For 14 crystals of three elements, the question is which one has a maximum zone-centre phonon frequency without LO shift of 396 cm⁻¹, give or take 10 cm⁻¹. The maximum zone-centre phonon frequency without LO shift of each candidate is calculated in turn with PET-OMAD-S in UPET 0.3.1. From earlier calculations, the candidates have the following values of the volume per atom.

```
candidate	volume per atom (Å³)
Nb5C2N3 (R-3m)	10.765
NaNbS3 (Amm2)	22.240
PdRuGe2 (Pmc2_1)	15.030
Cd3HgS4 (P3m1)	24.890
Pb8Te7S (Pmmm)	32.528
CuAu2Sn3 (Cmc2_1)	21.105
GaIn2N3 (P-3m1)	11.533
BeHgS2 (P-4m2)	19.002
SiSn2Pb5 (R3m)	36.722
Ga3As2P (Imm2)	21.787
SrMgSi (P4/nmm)	25.067
Nb2SiC (P4/mmm)	13.838
RbLaCl4 (R-3m)	31.026
TlAsI4 (Cmmm)	41.065
```

For crystals of three elements, earlier results suggest that the maximum zone-centre phonon frequency without LO shift is mostly lower where the volume per atom is larger. Candidates are chosen with this in mind. For Pb8Te7S, the first candidate, the result is 140 cm⁻¹. With the result too low, BeHgS2 follows, having a smaller volume per atom of 19.002 Å³. It gives 531 cm⁻¹. The last two results, joined by a straight line, point to a volume per atom near 23.672 Å³. Next is Cd3HgS4, whose volume per atom of 24.890 Å³ is the closest remaining. The result is 292 cm⁻¹. Drawing a straight line through the last two points, the target lies near a volume per atom of 22.328 Å³. The closest candidate left is NaNbS3, at 22.240 Å³, with a result of 429 cm⁻¹. Search result: no match. Based on the results so far and the rule that guided the search, the wanted crystal should have a volume per atom between 22.240 Å³ and 24.890 Å³, but none of the untried candidates falls in that range. The closest value came from NaNbS3, at 429 cm⁻¹.